# Candidate crystals of space group P4mm that contain platinum for a prescribed net spin moment per atom

Out of 11 crystals of space group P4mm that contain platinum, one is sought whose net spin moment per atom equals 0.8 μB within 0.1 μB. The net spin moment per atom is computed candidate by candidate with PBEsol in FLEUR MaX-R8.1.

The starting point is the density of states near the Fermi level of each candidate, taken from earlier calculations. The table lists them.

```
candidate   DOS within 0.2 eV of the Fermi level (states/eV per atom)
MnFeNiPt                                                        0.757
MnFeCo3Pt3                                                      1.108
Ni3Pd2Pt3                                                       1.572
CoNi3Pt4                                                        1.345
MnNi3Pt4                                                        1.444
MnFe6PdPt2                                                      0.887
Mn2Ni3Pt3                                                       1.026
Fe6CoNi2Pt                                                      0.904
Ni3PdPt4                                                        1.534
Fe2Ni3Pt3                                                       0.890
FeNi3Pt4                                                        1.185
```

For crystals of space group P4mm that contain platinum, the net spin moment per atom has mostly decreased as the density of states near the Fermi level increased in earlier results. The choice of the next candidate follows this pattern.

For the first candidate, MnFeNiPt, the net spin moment per atom is 1.8 μB.

This result is too high. A crystal with a higher density of states near the Fermi level is taken next. This is CoNi3Pt4, with a density of states near the Fermi level of 1.345 states/eV per atom, and it gives 0.6 μB.

A linear estimate based on the two most recent results suggests a density of states near the Fermi level of about 1.247 states/eV per atom. The nearest remaining crystal is FeNi3Pt4, whose density of states near the Fermi level is 1.185 states/eV per atom. It gives 0.8 μB.

It meets the target of 0.8 μB within the tolerance. The search ends after three runs.